The question is which biaxial strain in the (001) plane brings the band gap of LaLuAl2O6 (I-42m) to 4.51 eV, with a tolerance of 0.01 eV. It is answered with r2SCAN calculations in VASP. The available settings are limited to 0, +1, +2 and +3 %.

A first run at 0 % yields 4.35 eV. Starting from an extreme setting gave a value that is too low. That leaves settings on one side only, and the next run, with +1 %, gives 4.44 eV. Fitting a straight line to the last two results puts the target near +1.8 %. The run is made at +2 %, the nearest available setting, giving 4.51 eV. This run is within the tolerance. No further settings are tried.